The mean nearest-neighbour distance of Zn2SeS (P3m1) was to be brought to 2.3661 Å, within 0.0020 Å, by choice of the biaxial strain in the (0001) plane. The runs used PBEsol in VASP. The set of settings was fixed in advance at -2.4, -1.2, 0, +1.2 and +2.4 %, so runs could be made at these values only.

The search began at 0 %, which gave 2.3568 Å. The result up to this point was too low, and stretching a crystal usually moves its atoms apart. The search therefore went on with +2.4 %, which gave 2.3755 Å. A linear estimate from the last two runs put the target at about +1.2 %. The run was made at +1.2 %, the nearest available, and gave 2.3661 Å. The value lay within the tolerance, which ended the search.

Each run described above appears below, in the order in which it was made.

<table>
<tr><th>strain (%)</th><th>mean nearest-neighbour distance (Å)</th></tr>
<tr><td>0</td><td>2.3568</td></tr>
<tr><td>2.4</td><td>2.3755</td></tr>
<tr><td>1.2</td><td>2.3661</td></tr>
</table>